Finding the strain along [001] under uniaxial stress that gives InPt2P (Pmn2_1) a chosen uniaxial stress

At what strain along [001] under uniaxial stress does the uniaxial stress of InPt2P (Pmn2_1) reach 2.7 GPa, within 0.3 GPa? Calculations with PBEsol in VASP 6.6.1 answer this. The available settings are -2, -1, +1 and +2 %. No others can be computed.

Start at -1 %. This gives -1.4 GPa.

Current value: too low. Because more stretching needs more tensile stress, we move to +1 %. Result: 1.4 GPa.

Assuming a straight line through the last two runs, the target falls at about +1.9 %. The nearest setting, +2 %, gives 2.7 GPa.

Close enough to the target of 2.7 GPa. The search ends after three runs.